## Controlling the mean nearest-neighbour distance of FeCo (Cmmm) with the thickness of a film with (010) faces

The question here is at which thickness of a film with (010) faces the mean nearest-neighbour distance of FeCo (Cmmm) comes to 2.4063 Å, to within 0.0020 Å. Calculations with PBEsol in GPAW are used to find it. The settings open to us are limited to 4, 8, 12 and 16 Å, so only these can be considered.

Our starting point is 4 Å. There the result is 2.3645 Å. Since the first run sat at an extreme setting and gave too low a value, only one direction is left to search. The next run used 12 Å. It gave 2.4004 Å. We moved in the right direction but did not go far enough. The next run is at 16 Å, further on, and gives 2.4052 Å. The result is within the tolerance of the target value, so no further runs are needed. In total the search took three runs.